Finding the thickness of a film with (10-10) faces at which RhTe2 (CdI2 type) has the desired work function

The aim is to find the thickness of a film with (10-10) faces at which the work function of RhTe2 (CdI2 type) comes to 4.757 eV, within 0.006 eV. Calculations with PBEsol in GPAW are used for this. Runs may be made at 6.8, 10.2, 13.5 and 16.9 Å. No other settings are possible.

A first run is made at 13.5 Å. It gives 4.719 eV. Too low. With one run only, the direction is unclear, and a second run at 16.9 Å is made. It yields 4.632 eV. Going the other way, to 10.2 Å, gives 4.745 eV. The direction was correct but the distance insufficient, so 6.8 Å is tried next. It yields 4.760 eV. This is within the tolerance, and the search ends here.